This section searches 11 crystals of space group P-6m2 that contain nitrogen for a density of 7.05 g/cm³, with a tolerance of 0.30 g/cm³. Each candidate is calculated in turn with rSCAN using VASP. The candidates and their known mean atomic mass are listed in the table below.

```
candidate  mean atomic mass (u)
HfTaN2                     96.9
ZrTiN2                     41.8
Ta4NbN5                    88.7
HfNbN2                     74.9
V2W3N5                     72.3
TiNb4C2N3                  48.6
TiWN2                      64.9
Nb4WC2N3                   62.2
TaNb4C2N3                  61.9
Ta2W3N5                    98.3
HfVN2                      64.4
```

For crystals of space group P-6m2 that contain nitrogen, earlier results indicate that the mean atomic mass and the density mostly rise together: a higher mean atomic mass tends to accompany a higher density. The choice of candidates follows this.

Starting with TaNb4C2N3, the density is found to be 9.13 g/cm³.

Too high a value calls for a lower mean atomic mass, so TiNb4C2N3 (48.6 u) follows. It gives 7.26 g/cm³.

This crystal matches the target 7.05 g/cm³, so the search stops here after two runs.